### Finding a crystal with a target formation energy among crystals of four elements

The task is to find a formation energy of -2.937 eV/atom, within 0.100 eV/atom, among 12 crystals of four elements. Candidates are calculated one at a time using r2SCAN in the unnamed plane-wave code.

The table lists the mean nearest-neighbour distance for each candidate, taken from earlier calculations.

| candidate | mean nearest-neighbour distance (Å) |
|---|---|
| La2BiClF2 (P4mm) | 2.743 |
| Al2GaInSb4 (P3m1) | 2.690 |
| Ti2Pd3MoGe3 (Amm2) | 2.540 |
| MnInAsSe (R3m) | 2.574 |
| La2ScTiO6 (I4/m) | 2.110 |
| Hf2SiGeO8 (Cmmm) | 1.867 |
| ZnIn2GeO6 (P-6m2) | 1.952 |
| Cs2AuPI6 (P4/mmm) | 3.062 |
| ZrTi2Pb3O9 (Pm) | 2.014 |
| Hf2SiGeS2 (P-4m2) | 2.621 |
| MgZnGeS4 (Imma) | 2.413 |
| Ti12In2SiSn (P-6m2) | 2.848 |

The choice is guided by earlier results for crystals of four elements: where the mean nearest-neighbour distance is larger, the formation energy is mostly higher as well. The first candidate is Al2GaInSb4, and its formation energy comes out as -0.228 eV/atom. Too high. The next choice is Hf2SiGeO8, whose mean nearest-neighbour distance of 1.867 Å is smaller, and its result is -2.921 eV/atom. That meets the target of -2.937 eV/atom within the tolerance. The search ends here, after two runs.